Finding the strain along [0001] under uniaxial stress that gives InAlN2 (P3m1) a chosen band gap

Calculations with r2SCAN in VASP 6.6.1 are used to find out at which strain along [0001] under uniaxial stress the band gap of InAlN2 (P3m1) equals 0.910 eV, within 0.020 eV. Before these calculations, the structures were relaxed with a different method, PBEsol. Only the following settings are available for runs: -3, -1.5, 0, +1.5 and +3 %.

The run at 0 % comes first and gives 1.024 eV. We are above the target and do not yet know in which direction the value falls, so a second run is made at +3 %. It yields 0.773 eV. The linear estimate from the last two runs is about +1.4 %. The nearest setting we can use is +1.5 %, and it yields 0.906 eV. Since this is within the tolerance, the search is finished after three runs.

The runs discussed so far are summarised below, in the sequence in which they were performed.

| strain (%) | band gap (eV) |
|---|---|
| 0 | 1.024 |
| 3 | 0.773 |
| 1.5 | 0.906 |